Among 9 crystals of space group P-3m1 that contain tin, one with a Debye temperature of 174.1 K, within 10.0 K, is sought. Candidates are calculated one at a time with PBEsol in VASP. The table gives the mean atomic mass, already known, for every candidate.

```
candidate   mean atomic mass (u)
CoAuSn2                    123.3
Ba3HfSn2O9                  64.8
SnPb2S3                    104.9
NiPdSn2                    100.6
NiAgSn2                    101.0
AgAuSn2                    135.6
PdPtSn2                    134.7
Mg4ZnSnO6                   31.4
Sn6SeS5                     79.3
```

The choice is guided by earlier results for crystals of space group P-3m1 that contain tin: where the mean atomic mass is higher, the Debye temperature is mostly lower.

First candidate: CoAuSn2, giving 263.4 K. To bring the value down, AgAuSn2 with a higher mean atomic mass (135.6 u) is calculated next: 175.4 K. The result is within the tolerance, and this crystal is the one sought.